To find the biaxial strain in the (100) plane at which LuYO3 (Pnma) has a volume per atom of 13.87 Å³ (within 0.04 Å³), I ran MACE-MPA-0 calculations in MACE. We can run the calculations at -1.5, 0, +1.5 and +3 % and at no other setting.

Starting at 0 %, the result is 13.62 Å³. So far the value is too low. The next setting follows from the fact that stretching a crystal usually gives it more volume, which points to +3 %. Its result is 14.17 Å³. The straight line through the two most recent points crosses the target at about +1.4 %. Running at +1.5 %, the nearest option, gives 13.89 Å³. That is within the tolerance, so the search stops here.